Using the unnamed code with r2SCAN+rVV10, we search for the biaxial strain in the (0001) plane that brings the effective hole mass of Ga3InSe4 (P3m1) to 0.26 mₑ within 0.01 mₑ. The accessible settings are restricted to -2, -1, 0, +1 and +2 %.

The run at 0 % returns 0.29 mₑ. A second point is needed, as the value is too high and its trend unknown. At +2 %, it is 0.22 mₑ.

The last two results, joined by a straight line, meet the target near +0.9 %. At +1 %, the closest available setting, the value is 0.26 mₑ. This satisfies the tolerance, and the search is complete after three runs.